We sought the strain along [11-20] under uniaxial stress at which the volume per atom of BaTiO3 (R3m) reaches 13.092 Å³, within 0.009 Å³. The volume per atom was calculated with optB86b-vdW in VASP. Only 0, +0.75, +1.5 and +2.25 % are available as settings for the runs.

A first calculation at 0 % yields 12.915 Å³.
The current result is too low. Because stretching a crystal usually gives it more volume, the search moved to +0.75 %, which gave 12.949 Å³.
The value moved toward the target but did not reach it. The next run, at +1.5 %, gives 13.021 Å³.
From a straight line through the last two results, the target lies at about +2.24 %. At +2.25 %, the closest setting, the value is 13.093 Å³.
This lies within the tolerance, which ends the search after four runs.